The task: find the pressure at which the lattice parameter b of ScInO3 (C2/m) comes to 3.191 Å, within 0.003 Å. The runs use SevenNet-0 in SevenNet. Only a limited set of settings is available. It consists of 0, 2.5, 5 and 10 GPa.

The first run, at 0 GPa, gives 3.254 Å. We know that pressure usually shortens the lattice parameters. The current value is too high. This points to 2.5 GPa as the next setting. The result is 3.237 Å.

A straight line through the last two runs reaches the target near 9.3 GPa. The closest available setting is 10 GPa. It gives 3.193 Å. The result matches 3.191 Å within the tolerance. We stop here.